To find the pressure at which La2MgS4 (spinel) has a band gap of 1.21 eV (within 0.01 eV), I did a series of LDA runs with CP2K. I should mention that I'm limited to 0, 1.5, 3 and 4.5 GPa, and runs at any other setting aren't possible.

I started at 0 GPa, which gave 1.26 eV. The first run used a setting at one end of the range, and its result was too high. That leaves only the settings on one side, so I tried 1.5 GPa next, which gave 1.21 eV. That falls within the tolerance, so no further runs were needed.